**Finding the isotropic strain that gives K2S (antifluorite) a chosen band gap**

At which isotropic strain does the band gap of K2S (antifluorite) come to 2.28 eV, within 0.01 eV? Calculations with PBEsol in the unnamed code answer this. Runs are available only at the following settings: -3, -2.5, -2, -1, -0.5, 0, +0.5, +1, +2 and +3 %.

At -2.5 %, the starting point, the result is 2.53 eV. Since the result lies above the target and one run says nothing about the trend, a second run is made at -3 %. It yields 2.57 eV.

Drawing a straight line through the last two results puts the target near +0.62 %. The closest setting on offer is +0.5 %, and it gives 2.31 eV. A linear estimate based on the last two runs suggests +0.90 %. Since +1 % is the nearest setting available, that is where the next run goes. It gives 2.28 eV. The result lies within the tolerance, and the search is finished.